Finding the right biaxial strain in the (001) plane for a target density in W3Mo5 (C2)

For W3Mo5 (C2), I searched for the biaxial strain in the (001) plane that sets its density to 13.89 g/cm³, within 0.04 g/cm³, using r2SCAN in VASP 6.6.1. The settings available to me were limited to -2.4, -1.2, 0, +1.2 and +2.4 %.

At 0 %, the result is 13.55 g/cm³. So far the value was too low. It is well established that stretching a crystal usually lowers its density, so the next setting to try was -1.2 %, and it gave 13.73 g/cm³. By a straight line through the last two points, the target should lie around -2.3 %. At -2.4 %, the nearest setting, the result is 13.91 g/cm³. Since this is within the tolerance, there was no need for another run.

Laid out in one place, and in the order in which they were made, the runs look like this.

```json
[
  {"strain (%)": 0, "density (g/cm³)": 13.55},
  {"strain (%)": -1.2, "density (g/cm³)": 13.73},
  {"strain (%)": -2.4, "density (g/cm³)": 13.91}
]
```